## Which biaxial strain in the (0001) plane puts the density of Ge2Sb2Te5 (P-3m1) where we want it

To find the biaxial strain in the (0001) plane that brings the density of Ge2Sb2Te5 (P-3m1) to 6.337 g/cm³ (within 0.007 g/cm³), I ran a series of rev-vdW-DF2 calculations with Quantum ESPRESSO. You can't pick an arbitrary value here. Runs are possible only at -1, -0.5, 0, +0.5 and +1 %.

At 0 % the result is 6.285 g/cm³.

At this point the result is too low. The physics helps here: stretching a crystal usually lowers its density. So −1 % is the sensible next step, and it returns 6.350 g/cm³.

With the target bracketed by −1 % and 0 %, the next step is −0.5 %, which gives 6.316 g/cm³.

This is a case where the available settings are simply too coarse. The results for the neighbours −1 % and −0.5 % bracket 6.337 g/cm³, but neither is within tolerance. The nearest is −1 %, at 6.350 g/cm³. A straight-line interpolation between the two suggests about −0.81 %.

To keep things easy to follow, all runs are collected below in the order they were done.

```json
[
  {"strain (%)": 0, "density (g/cm³)": 6.285},
  {"strain (%)": -1, "density (g/cm³)": 6.350},
  {"strain (%)": -0.5, "density (g/cm³)": 6.316}
]
```